# Volume per atom among crystals of space group I4/mmm

Exercise: which of 12 crystals of space group I4/mmm has a volume per atom of 11.18 Å³, within 2.00 Å³? The volume per atom is calculated one candidate at a time with r2SCAN in GPAW 26.7.0.

The table lists the known mean atomic mass of every candidate.

| candidate | mean atomic mass (u) |
|---|---|
| Y2MgO4 | 38.0 |
| YScAl2As4 | 60.9 |
| Ge3Te2S | 84.2 |
| Cd3PbSe2S2 | 95.8 |
| CaSi2 | 32.1 |
| Ca2ZnAs2 | 59.1 |
| Cs3I2Br | 122.1 |
| Ba3Sr5 | 106.3 |
| Ca4CI4 | 75.5 |
| BaCaPd4P4 | 72.7 |
| Zr2BC2 | 43.5 |
| Cs2SnBr4Cl2 | 86.1 |

The choice is guided by a trend seen in earlier results for crystals of space group I4/mmm: a higher mean atomic mass mostly comes with a larger volume per atom.

We begin with Ca4CI4 and obtain 29.83 Å³. The result exceeds the target. We therefore choose Y2MgO4, whose mean atomic mass is lower (38.0 u), and obtain 11.89 Å³. The search therefore ends with this crystal.